## Which biaxial strain in the (001) plane brings ZrTiN2 (P4/mmm) to the target Fermi velocity?

The aim is to find the biaxial strain in the (001) plane at which ZrTiN2 (P4/mmm) reaches a Fermi velocity of 7.106 ×10⁵ m/s, to within 0.020 ×10⁵ m/s. We use PW91 calculations, run in SIESTA. All calculations start from structures relaxed with PBE. The workflow supports runs at -2.4, -1.2, 0, +1.2 and +2.4 % and at no other settings.

Our first run is at −1.2 % and gives 7.149 ×10⁵ m/s. Too high so far. Since one run gives no direction, we add a run at 0 % and get 7.100 ×10⁵ m/s. This meets the target of 7.106 ×10⁵ m/s within the tolerance, so no further runs are needed. If we interpolate between the runs, the value of exactly 7.106 ×10⁵ m/s lies at about −0.15 %.